Among 12 crystals of space group R3, we look for a Young's modulus of 114 GPa, allowing a tolerance of 10 GPa. The Young's modulus is computed with LDA in CP2K, one candidate at a time. Values of the mean nearest-neighbour distance are already available for all candidates from earlier calculations and are summarized in the following table.

```json
[
  {"candidate": "YBiI6", "mean nearest-neighbour distance (Å)": 2.988},
  {"candidate": "MgTi2GeO6", "mean nearest-neighbour distance (Å)": 1.917},
  {"candidate": "Mg2TiSiO6", "mean nearest-neighbour distance (Å)": 1.843},
  {"candidate": "Si3Ge3N8", "mean nearest-neighbour distance (Å)": 1.750},
  {"candidate": "LaYI6", "mean nearest-neighbour distance (Å)": 2.998},
  {"candidate": "Cd2BiSbO6", "mean nearest-neighbour distance (Å)": 2.093},
  {"candidate": "ScGaIn2O6", "mean nearest-neighbour distance (Å)": 2.017},
  {"candidate": "LaAsI6", "mean nearest-neighbour distance (Å)": 2.890},
  {"candidate": "CdBiO3", "mean nearest-neighbour distance (Å)": 2.177},
  {"candidate": "AlGaIn2S6", "mean nearest-neighbour distance (Å)": 2.428},
  {"candidate": "SbAsI6", "mean nearest-neighbour distance (Å)": 2.868},
  {"candidate": "Ge7C", "mean nearest-neighbour distance (Å)": 2.156}
]
```

Among crystals of space group R3, a larger mean nearest-neighbour distance has mostly gone together with a lower Young's modulus in earlier results, and the choice of candidates is guided by this.

1. A first calculation for Si3Ge3N8 yields 334 GPa.
2. Because this is too high, the search moves to SbAsI6, a crystal with a larger mean nearest-neighbour distance of 2.868 Å. Its result is 22 GPa.
3. A straight line through the last two results puts the target at a mean nearest-neighbour distance of about 2.538 Å. Of the crystals left, AlGaIn2S6 comes nearest, with 2.428 Å, and gives 90 GPa.
4. From the last two results, a linear estimate suggests a mean nearest-neighbour distance of about 2.273 Å. We therefore calculate CdBiO3, whose mean nearest-neighbour distance of 2.177 Å is the closest left, and obtain 99 GPa.
5. A linear estimate from the last two results places the target near a mean nearest-neighbour distance of 1.759 Å. The closest remaining candidate is Mg2TiSiO6 (1.843 Å), which yields 272 GPa.
6. The last two results define a straight line that reaches the target at a mean nearest-neighbour distance of about 2.148 Å. The nearest candidate still available is Ge7C, with 2.156 Å, and its result is 118 GPa.

The search thus ends with this crystal, which meets the target within the tolerance.